**Finding a given volume per atom among crystals that contain rhodium**

The target is a volume per atom of 18.296 Å³, within 0.300 Å³, among 11 crystals that contain rhodium. Each candidate's volume per atom is calculated in turn with CHGNet 0.3.0 in the chgnet package.

Each candidate's mean atomic mass is known beforehand and listed here.

\begin{tabular}{lr}
\hline
candidate & mean atomic mass (u) \\
\hline
ZrRh (CsCl type) & 97.1 \\
Hf2VRh (P4/mmm) & 127.7 \\
Co2NiRhP2 (P-62m) & 56.9 \\
RhGe (Pnma) & 87.8 \\
TiRh (P4/mmm) & 75.4 \\
CoCuRh4O8 (F-43m) & 47.3 \\
NdRh3B (Pm-3m) & 92.8 \\
Pt2Rh (CdI2 type) & 164.4 \\
GdIn5Rh (P4/mmm) & 119.2 \\
MnRhP4 (P2/m) & 47.0 \\
CeRh3B (Pm-3m) & 91.9 \\
\hline
\end{tabular}

In earlier results for crystals that contain rhodium, the volume per atom was mostly larger where the mean atomic mass was higher. I took this as the guide for the search. I started with TiRh. Its volume per atom comes out as 15.076 Å³. The value is too low, so a higher mean atomic mass is needed. GdIn5Rh, at 119.2 u, gives 23.697 Å³. The last two results give a linear estimate of about 91.8 u for the mean atomic mass. Among the remaining candidates, CeRh3B is nearest at 91.9 u. It gives 15.278 Å³. A straight line through the last two results puts the target at a mean atomic mass of about 101.7 u. Of those left, ZrRh comes nearest (97.1 u), and it gives 18.138 Å³. This is the crystal in question. The search is finished after four runs.